Which of 14 crystals of space group I-4 has a minimum direct gap of 2.048 eV, within 0.100 eV? Candidates were calculated one at a time using PBEsol in the unnamed code.

From earlier calculations, the mean nearest-neighbour distance was available for every candidate:

| candidate | mean nearest-neighbour distance (Å) |
|---|---|
| HfSi4C5 | 1.915 |
| CdCuAgSiTe4 | 2.599 |
| SrCdSn2P4 | 2.569 |
| LiAgB2O4 | 1.674 |
| GaPO4 | 1.590 |
| Cd2SiSnP4 | 2.362 |
| CaGaInTe4 | 2.732 |
| Be2SiSnP4 | 2.214 |
| Al5AsP4 | 2.377 |
| HfZnCu2Se4 | 2.419 |
| InCu2BSe4 | 2.227 |
| InCu2BS4 | 2.094 |
| NaInRe2O8 | 1.891 |
| BeCd4Se5 | 2.431 |

The choice was guided by earlier results for crystals of space group I-4, among which a larger mean nearest-neighbour distance mostly went with a smaller minimum direct gap.

The first candidate was Al5AsP4, with a minimum direct gap of 1.825 eV. Since the value fell short of the target, Cd2SiSnP4 was chosen for its smaller mean nearest-neighbour distance of 2.362 Å. The result was 1.153 eV. Against expectation from the mean nearest-neighbour distance, the result for Cd2SiSnP4 moved away from the target. The search was continued. With the result too low, the search moved to a smaller mean nearest-neighbour distance: InCu2BS4 (2.094 Å), which gave 1.202 eV. To bring the value up, a smaller mean nearest-neighbour distance was needed. NaInRe2O8, at 1.891 Å, was calculated and returned 2.002 eV. The requirement was met, and no further crystals were examined.